Our goal here is a Young's modulus of 93 GPa for Au2Bi (cubic Laves), within 1 GPa. We vary the pressure and calculate each setting with PET-OMAD-S in UPET 0.3.1. We can only run calculations at 0, 2, 4 and 6 GPa, so those are the settings we have to work with.

We start at 2 GPa and get 79 GPa. We're below the target, but with a single run we can't tell which direction helps. So we run at 0 GPa and get 71 GPa. Fitting a straight line to the last two results, we land at roughly 5.5 GPa. The closest setting is 6 GPa, and there we get 93 GPa. We are within the tolerance now, so we can stop. In total it takes three runs.